At which shear strain between [100] and [001] does the mean nearest-neighbour distance of Si3Sn (P-4m2) reach 2.4215 Å, within 0.0009 Å? We answer this with a series of PBEsol calculations in VASP 6.6.1. Because the runs could be performed only at 0, +1.8, +3.6 and +5.4 %, the search for the wanted value is restricted to these settings.

We begin at 0 %, which yields 2.4327 Å. With the first run at a limit of the range and its value too high, the search could move in one direction only. It turned next to +1.8 %, and the result was 2.4271 Å. A straight line through the last two runs reaches the target at about +3.6 %. The nearest available setting is +3.6 %, which gives 2.4209 Å. With 2.4209 Å at +3.6 %, the target of 2.4215 Å is met, and the search ends after three runs.